Target: a c-axis product of resistivity and mean free path of 15.198 ×10⁻¹⁶ Ω m², within 0.400 ×10⁻¹⁶ Ω m², among 9 crystals of space group P3m1 that contain bismuth. Each candidate is calculated separately with PBEsol in VASP 6.6.1.

For each candidate, the volume per atom from earlier calculations is as follows.

```
candidate	volume per atom (Å³)
CuAuSnBi	21.7
CuAgPdBi	18.4
CoCuSnBi	18.3
InNi3AuBi	15.3
InNi3PdBi	14.8
InCuAuBi	21.4
NiAuSnBi	20.6
InNi3AgBi	15.3
CuAuBiSb	21.9
```

The selection uses a trend seen in earlier results for crystals of space group P3m1 that contain bismuth: a larger volume per atom mostly comes with a smaller c-axis product of resistivity and mean free path. The search begins with InCuAuBi, for which the calculated c-axis product of resistivity and mean free path is 14.086 ×10⁻¹⁶ Ω m². This is too low, so a crystal with a smaller volume per atom is next: NiAuSnBi, with a volume per atom of 20.6 Å³. It gives 15.203 ×10⁻¹⁶ Ω m². NiAuSnBi meets the target with 15.203 ×10⁻¹⁶ Ω m², after two runs.